The pressure of BN (rock salt) depends on the volume per atom. We seek the setting that gives -21.5 GPa, within 2.0 GPa, using calculations with r2SCAN in the unnamed code. The admissible settings for a run are 5.161, 5.321, 5.481 and 5.641 Å³. No other values can be treated.

At 5.481 Å³, the initial run gives -11.1 GPa.

We know from physics that a smaller volume means a higher pressure. With the present value too high, the appropriate next setting is 5.641 Å³, and the calculation there gives -20.6 GPa. This lies within the tolerance of the target, and the search ends here after two runs.